For Ta2WC3 (C2/m), the question was at which pressure its mean nearest-neighbour distance would equal 2.1854 Å, within 0.0010 Å. It was answered with PBEsol calculations run in the unnamed plane-wave code. No runs were possible at settings other than 0, 5, 10 and 15 GPa.

At 0 GPa, the first result was 2.1943 Å.

The last value was too high. The next setting, 5 GPa, was taken from the side indicated by the fact that pressure usually brings the atoms closer together, and the run gave 2.1847 Å.

Since this lay within the tolerance, the search was complete.